At which biaxial strain in the (001) plane does the density of SiGeO4 (P2_1) reach 3.124 g/cm³, within 0.005 g/cm³? Calculations with PBEsol in the unnamed plane-wave code should answer this. Only a fixed set of settings can be run here: -1.5, -1, -0.5 and 0 %.

At 0 %, the result is 3.094 g/cm³. The value so far is too low. Since stretching a crystal usually lowers its density, the next setting to try is -1 %. It gives 3.153 g/cm³. A straight line through the last two runs reaches the target at about -0.51 %. The nearest available setting is -0.5 %, which gives 3.124 g/cm³. That matches 3.124 g/cm³ within the tolerance, so no more runs are needed.